At which share of Na replaced by K does the mean nearest-neighbour distance of NaN3 (C2/m) reach 1.513 Å, within 0.007 Å? This is determined by calculations with PBEsol in GPAW 26.7.0. No settings other than 0, 33.3, 66.7 and 100 % were considered in the calculations.

The value obtained in the first run, at 0 %, is 1.498 Å. A value that was too low was obtained in the first run, which used one of the two extreme settings. The remaining candidates all lay on one side, and 66.7 % was taken next. The result was 1.561 Å. The target lies between the results at 0 % and 66.7 %, so 33.3 %, which lies between them, is taken next. It gives 1.534 Å. Although 1.513 Å is bracketed by the results for 0 % and 33.3 %, which are neighbouring settings, neither result is close enough to it. No finer setting is available. The best result is 1.498 Å, for 0 %, and linear interpolation puts the target at about 14 %.